Among 12 crystals that contain oxygen, one with a density of 3.91 g/cm³, within 0.10 g/cm³, is sought. Calculations use SevenNet-l3i5 in SevenNet, one candidate per run. Each candidate's mean atomic mass is available in advance, as listed:

```
candidate           mean atomic mass (u)
TiBiO3 (R3m)                       60.97
TaNbO5 (P2_1/m)                    50.55
Zr2HfSnO8 (P-1)                    50.64
Sr2TaFeO6 (P4/mmm)                 50.80
YPO4 (I4_1/amd)                    30.65
Mg2Sn3O8 (P6_3mc)                  40.98
TaFeSn2O6 (Fm-3m)                  57.02
CrPdO2 (C2/m)                      47.60
LiSmO2 (P6_3/mmc)                  47.32
VWO5 (Cc)                          44.97
ZnHgO2 (P3m1)                      74.49
V2MnNiO7 (C2)                      29.77
```

Earlier results for crystals that contain oxygen show that a higher mean atomic mass mostly goes with a higher density. This guides the choice among crystals that contain oxygen.

Candidate 1: VWO5. Result: 6.36 g/cm³.

Since the value exceeds the target, YPO4 is chosen next for its lower mean atomic mass of 30.65 u. Result: 4.13 g/cm³.

The result is above the target, so the next candidate has a lower mean atomic mass: V2MnNiO7, at 29.77 u. It gives 3.88 g/cm³.

This is the crystal sought, and the search ends.